The band gap of 10 crystals of space group Cmcm is to be calculated with r2SCAN+rVV10 in VASP, one candidate at a time, until one meets 5.540 eV within 0.200 eV. The crystal structures used here had been relaxed beforehand with a different method, r2SCAN.

The candidates and their known mean atomic mass are listed below.

```
candidate  mean atomic mass (u)
CaBi2                     152.7
MoB                        53.4
Ta3Ru                     161.0
Al2O3                      20.4
Hf2NbN3                    82.0
InCl                       75.1
InBr                       97.4
MgHf2O5                    57.7
Pt3SiGe                   137.2
InI                       120.9
```

Previous results for crystals of space group Cmcm suggest that their band gap mostly falls as the mean atomic mass rises, being smaller where the mean atomic mass is higher. This relation guided which candidates were tried.

The first calculation, for Hf2NbN3, yields 0.000 eV.

The result is below the target, so MoB, with a lower mean atomic mass of 53.4 u, is calculated next and gives 0.000 eV.

With the result too low, the search moves to Al2O3, whose mean atomic mass of 20.4 u is lower, and obtains 5.576 eV.

Since this result lies within the tolerance, the crystal is the one sought, and no further candidates were needed.